Here 10 selenium-doped crystals are searched for a substitution energy of 3.35 eV, within 0.20 eV. r2SCAN runs in the unnamed plane-wave code take them one after another.

Below, the change in volume per atom of each candidate, taken from earlier calculations.

```
candidate   crystal structure                      defect  change in volume (%)
MgSiO3                   Pnma  Se-doped, cell of 40 atoms                 6.401
Ti4Bi2O11                C2/m  Se-doped, cell of 34 atoms                 7.507
GaB5As6                    Cm  Se-doped, cell of 36 atoms                 0.379
HgTe                   P3_221  Se-doped, cell of 24 atoms                -0.991
ZnO                 rock salt  Se-doped, cell of 54 atoms                 3.368
CuBS2                   I-42d  Se-doped, cell of 32 atoms                 1.181
Ta2F                     Fmmm  Se-doped, cell of 36 atoms                 1.819
CaCdBiF                P4/nmm  Se-doped, cell of 32 atoms                 1.045
Cu2ZnSnS4               I-42m  Se-doped, cell of 32 atoms                 2.308
Cd2Si2As3P                 C2  Se-doped, cell of 32 atoms                 1.607
```

Earlier results for selenium-doped crystals show that a larger change in volume per atom mostly goes with a higher substitution energy. This guides the choice. To begin, Se-doped HgTe was calculated. It gives -0.13 eV. The last result is below the target, so the search moves to a larger change in volume per atom. Se-doped Cu2ZnSnS4, with 2.308 %, gives 3.68 eV. A straight line through the last two results puts the target at a change in volume per atom of about 2.022 %. Closest among those left is Se-doped Ta2F (1.819 %), which gives 2.62 eV. The search ends without a match. Judging by the results so far and the rule behind the search, the wanted crystal should have a change in volume per atom between 1.819 % and 2.308 %. None of the untried candidates falls in that range. The closest result was that of Se-doped Cu2ZnSnS4, at 3.68 eV.